The task is to find the thickness of a film with (100) faces at which the mean nearest-neighbour distance of VMnSi4 (C2/m) reaches 2.4471 Å, within 0.0020 Å. MACE-MPA-0 calculations in MACE provide the answer. The setup permits calculations at 3.8, 7.5, 11.3 and 15.1 Å and at no other settings.

The first run, at 7.5 Å, gives 2.4306 Å. Too low. Since one point does not fix the direction, a second run at 3.8 Å follows and yields 2.4192 Å. The direction is wrong. A run on the other side, at 15.1 Å, yields 2.4511 Å. The target lies between the results at 7.5 Å and 15.1 Å, so the next run uses 11.3 Å, between them. It gives 2.4461 Å. That meets the target of 2.4471 Å within the tolerance, and the search stops.